### Mg2ZnCdS4 (Pm): biaxial strain in the (010) plane required for a given minimum direct gap

The biaxial strain in the (010) plane is sought at which Mg2ZnCdS4 (Pm) has a minimum direct gap of 1.917 eV (tolerance 0.010 eV). Runs are done with PBEsol in Quantum ESPRESSO 7.5. Only 0, +0.75, +1.5 and +2.25 % are available as settings for the runs.

The initial calculation is made at 0 % and returns 1.983 eV. With +1.5 %, the next run gives 1.842 eV. This follows from the first run, which used the outermost setting and returned a value that was too high, so only one side of the range was left to search. A straight line through the last two runs reaches the target at about +0.70 %. The nearest available setting, +0.75 %, gives 1.916 eV. This agrees with the target within tolerance, which ends the search.